**Share of Zr replaced by Hf and the bulk modulus of Zr2NiPtGe2 (P-4m2)**

The aim is to find the share of Zr replaced by Hf at which the bulk modulus of Zr2NiPtGe2 (P-4m2) reaches 139.81 GPa, within 0.40 GPa. This is determined by calculations with PET-OMat-S in UPET. The setting can take only the values 33.3, 66.7, 83.3 and 100 %, and no others are available for calculation.

The first run, at 66.7 %, gives 138.69 GPa.

With the value too low and the trend unknown, the next run is placed at 33.3 %, giving 134.05 GPa.

The direction of the last step was wrong. A run at 83.3 %, on the opposite side, yields 139.96 GPa.

This satisfies the tolerance. In total the search comprised three runs.

By interpolation between the calculated points, the setting for exactly 139.81 GPa is about 81.3 %.

The runs described above are listed in the following table in the order in which they were carried out.

```
share replaced (%)  bulk modulus (GPa)
66.7                            138.69
33.3                            134.05
83.3                            139.96
```